# Identifying which of the crystals that contain carbon meets a set shear modulus

Among 8 crystals that contain carbon, a crystal with a shear modulus of 122 GPa, within 4 GPa, was sought. Candidates were calculated one after another using PET-OMat-S in UPET 0.3.1.

The following values of formation energy, one per candidate, came from earlier calculations.

| candidate | formation energy (eV/atom) |
|---|---|
| Ti5MoC6 (C2/m) | -0.7750 |
| HfCrC (P3m1) | -0.2941 |
| ZrWMoC2 (R3m) | -0.2371 |
| ZrHf4C2N3 (Imm2) | -1.5382 |
| CaGa2C2 (P2/m) | 0.4851 |
| Hf6CN5 (C2/m) | -1.7027 |
| Ta5VC6 (C2/m) | -0.5952 |
| La6In2CN (Fm-3m) | -0.6424 |

Earlier results for crystals that contain carbon showed that those with a higher formation energy mostly had a lower shear modulus. This guided the choice of candidates.

The search began with HfCrC, whose shear modulus came out as 64 GPa.

To bring the value up toward the target, Ti5MoC6 was taken next for its lower formation energy of -0.7750 eV/atom. The result was 179 GPa.

The last two results, joined by a straight line, suggested a formation energy of about -0.5366 eV/atom. The next run was therefore for Ta5VC6, at -0.5952 eV/atom, and gave 170 GPa.

Outcome of the search: no match. Following the results and the rule used to choose candidates, the formation energy of the wanted crystal was expected to lie between -0.5952 eV/atom and -0.2941 eV/atom. No untried candidate was in that window. The closest value, 170 GPa, came from Ta5VC6.